We ask at which thickness of a film with (100) faces the electron affinity of KGaF4 (I-4m2) reaches 3.591 eV, within 0.020 eV, and answer with PBEsol calculations in GPAW. Runs are available at 3.7, 7.4, 11.2 and 14.9 Å and at no other setting, so the answer must be one of these.

The first run, at 3.7 Å, gives 3.483 eV.

Our first choice is the setting at one end of the range, and the result is too low. Only one side is left to search. We continue with 11.2 Å, which gives 3.640 eV.

Between 3.7 Å and 11.2 Å the value crosses the target, so 7.4 Å comes next. It yields 3.586 eV.

With this value inside the tolerance, the search is complete after three runs.